### Searching crystals that contain tantalum for a wanted density of states near the Fermi level

We want to find which of 14 crystals that contain tantalum has a density of states near the Fermi level of 0.32 states/eV per atom, within 0.02 states/eV per atom. We calculate the density of states near the Fermi level for one candidate at a time with PBEsol in FLEUR. Before these calculations, we relax the crystal structures with r2SCAN. Before the search, we collect the known mean atomic mass of every candidate in a table.

```
candidate,structure,mean atomic mass (u)
Ta3Cr5,P4/mmm,100.35
TiTa3Mo4,Cmm2,121.81
Ta2Cl,C2/m,132.45
TaCrN,P4/nmm,82.32
TaFePb2O6,P4/mmm,74.72
TiTa3C4,Cmmm,79.85
TaNbRu2,P4/mmm,119.00
ZrTa3C4,Cmmm,85.26
TaO,rock salt,98.47
Ta2Al3Co,R-3m,83.63
Ta3NbMo4,P4/mmm,127.44
Ta3Ru,Cmcm,160.98
TaWMoP3,Amm2,92.28
Ta3Rh,Pm-3n,161.44
```

Earlier results for crystals that contain tantalum show that those with a higher mean atomic mass mostly have a higher density of states near the Fermi level. I use this to guide the choice.

The first candidate is TaWMoP3, and its density of states near the Fermi level is 0.43 states/eV per atom. Since the last value is too high, the next candidate is TaFePb2O6, with a lower mean atomic mass of 74.72 u. We obtain 0.29 states/eV per atom. A linear estimate from the last two results points to a mean atomic mass of about 78.48 u. TiTa3C4 comes closest among those left, with 79.85 u, and gives 0.32 states/eV per atom. The search stops here, after three runs, because this crystal meets the target closely enough.